We look for a crystal among 14 crystals that contain boron with a heat capacity at 300 K of 20.2 J/(K·mol of atoms), to within 0.2 J/(K·mol of atoms). Each run covers one candidate, with PBEsol in VASP 6.6.1. The volume per atom of each candidate is known from earlier calculations:

| candidate | volume per atom (Å³) |
|---|---|
| TiB (Pnma) | 10.4 |
| BNO4 (I-4) | 8.1 |
| YRh3B (Pm-3m) | 14.3 |
| InBP2 (P-4m2) | 17.5 |
| NiB (Cmcm) | 7.8 |
| Al3BN4 (P-43m) | 9.2 |
| B2AsN (P-4m2) | 9.5 |
| HfNb3B8 (P6/mmm) | 9.2 |
| TaV2B6 (R-3m) | 8.2 |
| Ti2TaB6 (R-3m) | 8.6 |
| SrSnB2O6 (R-3) | 11.9 |
| TiB (rock salt) | 11.3 |
| GaB2SbAs2 (I-4m2) | 17.9 |
| MgSc3B8 (P6/mmm) | 9.8 |

Earlier results for crystals that contain boron show that those with a larger volume per atom mostly have a higher heat capacity at 300 K. This guides the choice.

We start with B2AsN. Its heat capacity at 300 K comes out as 15.0 J/(K·mol of atoms). This is too low, so next is a crystal with a larger volume per atom: InBP2, with 17.5 Å³. It gives 20.2 J/(K·mol of atoms). That matches the target of 20.2 J/(K·mol of atoms), so this crystal is the one sought. The search ends after two runs.